Which pressure gives Ta2CrN3 (P-62m) a maximum atomic spin moment of 2.186 μB, within 0.005 μB? We address this with LAK calculations in VASP 6.6.1. Calculations are available only at 0, 3, 6, 9 and 12 GPa.

Our first run uses 0 GPa and returns 2.209 μB. The opening run, at an extreme setting, returns too high a value. This leaves settings on one side only. With 3 GPa, the result is 2.184 μB.

This agrees with the target within the tolerance, and the search ends. The exact value 2.186 μB corresponds to roughly 2.76 GPa, by interpolation between the runs.